### Determination of the biaxial strain in the (0001) plane that gave Mo2TeSe3 (P3m1) the wanted band gap

For Mo2TeSe3 (P3m1), the biaxial strain in the (0001) plane was sought at which the band gap equalled 0.483 eV to within 0.006 eV. All runs used LDA in Quantum ESPRESSO 7.5. Runs were possible only at -1.5, -0.75, 0, +0.75 and +1.5 %.

A first calculation at 0 % returned 0.506 eV. The result exceeded the target, and a single run did not show which way to go. A second run at -0.75 % gave 0.534 eV. By linear estimate from the two latest runs, the target lay near +0.62 %. The next run used +0.75 % and gave 0.482 eV. The result met the target of 0.483 eV within the tolerance, so no further runs were made.